## Searching among crystals of 5 elements for a target longitudinal speed of sound

For a set of 10 crystals of 5 elements, the task is to find one with a longitudinal speed of sound of 4.6 km/s, within 0.1 km/s. Candidates are calculated one by one with PET-OMat-S in UPET 0.3.1. The volume per atom of each candidate is known from earlier calculations and is listed in the table below.

| candidate | volume per atom (Å³) |
|---|---|
| Mg3ZnBe2Cd2S8 (P2) | 20.9 |
| CaMgGaAgSe4 (I-4) | 28.4 |
| Al5CoNiPt2Ru (Amm2) | 13.3 |
| Al5Ga2InAs2P6 (P1) | 22.2 |
| AlGa3In4As4P4 (P1) | 25.0 |
| Ga4BiSbAsP (Cm) | 26.9 |
| MnFe4Ni8PdPt2 (Fmm2) | 12.2 |
| Zr2TaNbC2N2 (Pc) | 11.8 |
| Al2InB3SbAs5 (Cm) | 20.3 |
| Ti3AlCoNiRh2 (Amm2) | 14.0 |

Earlier results for crystals of 5 elements show that those with a larger volume per atom mostly have a lower longitudinal speed of sound. This was used to guide the choice of the next candidate.

For the first candidate, Al5Ga2InAs2P6, the result is 6.1 km/s.

This is too high, so a crystal with a larger volume per atom is next: CaMgGaAgSe4, whose volume per atom is 28.4 Å³. It gives 3.7 km/s.

The last two results give a linear estimate of about 26.1 Å³ for the volume per atom. Among the candidates left, Ga4BiSbAsP is closest with 26.9 Å³, and its result is 4.0 km/s.

A linear estimate from the last two results points to a volume per atom of about 23.9 Å³. The closest remaining candidate is AlGa3In4As4P4, with 25.0 Å³, which gives 4.8 km/s.

The closest result in this search was 4.8 km/s for AlGa3In4As4P4. Based on the rule used and on all results so far, the wanted crystal needs a volume per atom between 25.0 Å³ and 26.9 Å³, and none of the remaining candidates has one. The search therefore ends without finding it.